A hunt through point defects in crystals that contain aluminium for a given substitution energy

The search covers 8 point defects in crystals that contain aluminium. The goal is a substitution energy of -1.63 eV, within 0.09 eV. One by one, candidates get a PBE+D3(BJ) calculation in GPAW 26.7.0. Past calculations have worked out the distance to the site's neighbours for each of these crystals. The table below collects them.

| candidate | crystal structure | defect | mean distance to neighbours (Å) |
|---|---|---|---|
| Al4TeSeS2 | P3m1 | Hg-doped, cell of 32 atoms | 2.647 |
| Al3Ga5Se8 | P3m1 | Ge-doped, cell of 48 atoms | 2.576 |
| Al2Cu | I4/mmm | Pt-doped, cell of 27 atoms | 2.686 |
| AlGa3P4 | P-4m2 | As-doped, cell of 32 atoms | 2.438 |
| Al2B2AsPN2 | P-6m2 | Te-doped, cell of 32 atoms | 2.036 |
| AlGa5As6 | P3m1 | Hg-doped, cell of 36 atoms | 2.604 |
| Al4TeSe2S | P3m1 | As-doped, cell of 32 atoms | 2.416 |
| Al2Se2BrCl | Pmm2 | Te-doped, −1.2% biaxial strain in the (001) plane, cell of 24 atoms | 2.620 |

Earlier results for point defects in crystals that contain aluminium show a pattern. Those with a larger distance to the site's neighbours mostly have a lower substitution energy. This guides the choice of the next candidate. The search begins with Hg-doped AlGa5As6. The calculation gives 1.50 eV. To bring the value down, we need a larger distance to the site's neighbours. Pt-doped Al2Cu has 2.686 Å and gives -1.64 eV. That matches the target of -1.63 eV. The search ends here, after two runs.